The task is to identify which of 13 crystals that contain platinum has an effective hole mass of 0.44 mₑ, within 0.03 mₑ. The effective hole mass is calculated for one candidate at a time with r2SCAN+rVV10 in VASP 6.6.1.

Earlier calculations provide the band gap for each candidate. These values are given in the following table.

| candidate | band gap (eV) |
|---|---|
| PtSnS4 (P2/m) | 1.20 |
| HfPtS4 (P3m1) | 1.05 |
| PtS2 (P6_3mc) | 1.07 |
| PtSn2Se3S3 (Cm) | 1.14 |
| PtSnS4 (C2/m) | 1.00 |
| PtGeO2 (P4mm) | 0.85 |
| HfPtS4 (C2/m) | 0.78 |
| PdPt3S4 (Fmmm) | 0.37 |
| PtSnS4 (P3m1) | 1.15 |
| TiPtS4 (C2/m) | 0.45 |
| TiPt2S6 (P-31m) | 0.92 |
| HfPt2SnSe8 (P2/m) | 0.48 |
| PtSnS4 (P-3m1) | 1.07 |

The selection relies on a trend seen in earlier results for crystals that contain platinum: those with a larger band gap mostly have a larger effective hole mass.

A first calculation, for TiPt2S6, gives 0.56 mₑ. To lower the result, the next crystal has a smaller band gap: PtGeO2, at 0.85 eV. Its calculation gives 1.21 mₑ. Against the expected tendency, PtGeO2 gives a result further from the target. The band gap evidently does not determine the outcome on its own, and the search proceeds. Since the result exceeds the target, the next candidate should have a smaller band gap. This is TiPtS4 (0.45 eV), which gives 0.84 mₑ. Since the result exceeds the target, the next candidate should have a smaller band gap. This is PdPt3S4 (0.37 eV), which gives 0.45 mₑ. This crystal matches the target of 0.44 mₑ within the tolerance. The search ends after four runs.